The task: find, among 13 films with (11-20) faces, a crystal whose ionisation energy is 4.78 eV, within 0.10 eV. Each candidate gets its own PBEsol calculation in VASP. Previous calculations supply the band gap for all candidates, which the table shows.

| candidate | crystal structure | film | band gap (eV) |
|---|---|---|---|
| ZnHgS2(11-20) | P3m1 | 5.9 Å | 1.8 |
| Sn2PbS3(11-20) | P-3m1 | 4.1 Å | 1.4 |
| MgZnO2(11-20) | R3m | 4.8 Å | 2.0 |
| Ge(11-20) | R-3 | 11.1 Å, H-capped | 0.3 |
| InAgO2(11-20) | R-3m | 4.9 Å | 0.7 |
| TiSiC2(11-20) | P6_3mc | 7.9 Å | 0.9 |
| In2BiP(11-20) | R3m | 4.4 Å | 1.3 |
| YScAlN3(11-20) | P3m1 | 8.0 Å | 0.7 |
| CaPbS2(11-20) | R-3m | 8.1 Å | 1.8 |
| GeSnTeSe(11-20) | R3m | 8.4 Å | 0.6 |
| InAlSb2(11-20) | P3m1 | 8.9 Å | 1.0 |
| Y2ScInN4(11-20) | R3m | 8.4 Å | 0.7 |
| Zn3BeSeS3(11-20) | P3m1 | 5.6 Å | 2.6 |

The choice follows a trend seen in earlier results for films with (11-20) faces. Those with a larger band gap mostly have a higher ionisation energy.

1. First we calculate Y2ScInN4(11-20), which gives an ionisation energy of 3.36 eV.
2. That is too low, so we turn to a crystal with a larger band gap: ZnHgS2(11-20), with 1.8 eV. It gives 5.99 eV.
3. Linear estimate: a band gap of about 1.3 eV. Among the remaining crystals, In2BiP(11-20) (1.3 eV) comes nearest, and its result is 4.85 eV.

This is the crystal we are looking for, so the search stops here.